This search goes through 11 films with (010) faces to find an ionisation energy of 6.58 eV, within 0.08 eV. One candidate is calculated at a time, using PBE in VASP 6.6.1. The structures were relaxed with a different method, PBEsol, before these calculations. Earlier calculations give the band gap for each candidate, as listed below.

| candidate | crystal structure | film | band gap (eV) |
|---|---|---|---|
| Mg3Cd2O5(010) | Immm | 8.9 Å | 1.66 |
| CaC2(010) | C2/c | 6.1 Å | 1.74 |
| Mg5Se2S3(010) | Cm | 4.1 Å | 3.36 |
| Si2Ge2Br(010) | – | 13 Å, H-capped, Br at the surface | 0.31 |
| Ta2O5(010) | Pmmn | 19.5 Å | 1.04 |
| B4PN3(010) | Cm | 6.8 Å | 2.05 |
| Ge4SnTe5(010) | Cm | 8.4 Å | 0.50 |
| ZnSiS3(010) | Cc | 5.6 Å | 1.74 |
| Si2Ge2H(010) | – | 13 Å, H-capped, H at the surface | 0.49 |
| ZrHfS4(010) | P2_1/m | 5.6 Å | 0.75 |
| RbBSe3(010) | P2_1/c | 18.4 Å | 1.65 |

Earlier results for films with (010) faces show that those with a larger band gap mostly have a higher ionisation energy. This guides the choice of the next candidate.

The first candidate is RbBSe3(010). Its ionisation energy comes out as 3.75 eV.

The result is below the target. A crystal with a larger band gap is next, B4PN3(010) at 2.05 eV, and it gives 5.58 eV.

Too low. The search moves to a larger band gap and takes Mg5Se2S3(010) (3.36 eV). Its result is 6.58 eV.

The result meets the target value 6.58 eV. This crystal is the one sought, found after three runs.